The task is to find the strain along the line at right angles to a shortest lattice vector under uniaxial stress at which C (single layer) has a maximum zone-centre phonon frequency without LO shift of 1561.1 cm⁻¹, to within 3.0 cm⁻¹. I use PBE in GPAW 26.7.0 for the runs. The workflow only runs at a fixed set of settings, so I can choose among 0, +1.2, +2.4 and +4.8 % and no other values.

Starting at +2.4 %, I get 1541.0 cm⁻¹. This is too low. To learn which way to move, I run a second point at +4.8 %, which gives 1503.3 cm⁻¹.

A straight line through the last two runs reaches the target at about +1.1 %. The nearest available setting is +1.2 %, which gives 1556.0 cm⁻¹. Still short of the target, I go further in the same direction, to 0 %, which gives 1570.1 cm⁻¹. This search found no setting within the tolerance. The target, 1561.1 cm⁻¹, lies between the results of the neighbours 0 % and +1.2 %. I keep +1.2 % as the closest, with 1556.0 cm⁻¹, and a linear estimate between the two gives about +0.8 %.